Searching crystals of space group I-42m that contain sulfur for a chosen band gap

The goal here is to find, among 14 crystals of space group I-42m that contain sulfur, a crystal with a band gap of 1.6 eV, within 0.1 eV. Each candidate is calculated separately with LDA in Quantum ESPRESSO. For the structure relaxation, PBEsol was used, which is not the method behind the values shown here.

Before the search begins, the mean atomic mass is known for every candidate. The table lists these values.

```
candidate  mean atomic mass (u)
K2CdSiS4                     43
LiAg2PS4                     48
RbAg2PS4                     58
Li2CdSiS4                    35
Zr3HfS8                      59
InCd2CuS4                    66
Na2CdSiS4                    39
KAg2PS4                      52
CdAg2SiS4                    61
TiCdCu2S4                    52
Hg4TeS3                     128
Zn2InCuS4                    55
CdAu2SiS4                    83
CsAg2PS4                     63
```

Among crystals of space group I-42m that contain sulfur, earlier results suggest that the band gap is mostly smaller when the mean atomic mass is higher. The search makes use of this trend. We begin with CdAu2SiS4. Its band gap comes out as 0.0 eV. Too low. The next choice is Li2CdSiS4, with a lower mean atomic mass of 35 u, and it yields 2.4 eV. The value lies above the target. We therefore choose a crystal with a higher mean atomic mass, namely CdAg2SiS4 (61 u), which gives 0.8 eV. Drawing a straight line through the previous two points, the target should be near a mean atomic mass of 48 u. The nearest remaining candidate is LiAg2PS4, at 48 u, which gives 1.5 eV. This result meets the tolerance, so this crystal is the one we wanted.